The aim is to find the pressure at which the minimum optical phonon frequency of CdF2 (fluorite) reaches 233 cm⁻¹, within 3 cm⁻¹. This is determined by calculations with PBEsol in Quantum ESPRESSO. Calculations are available only at 0, 2.5, 5 and 10 GPa.

An initial calculation at 5 GPa resulted in 245 cm⁻¹.

A value above the target was obtained, and one run alone gives no direction, so 0 GPa was tried next, with the result 218 cm⁻¹.

A linear estimate from the last two results places the target near 2.8 GPa. The closest available setting is 2.5 GPa, which gave 232 cm⁻¹.

The required value of 233 cm⁻¹ is reproduced within the tolerance. No further settings were tried.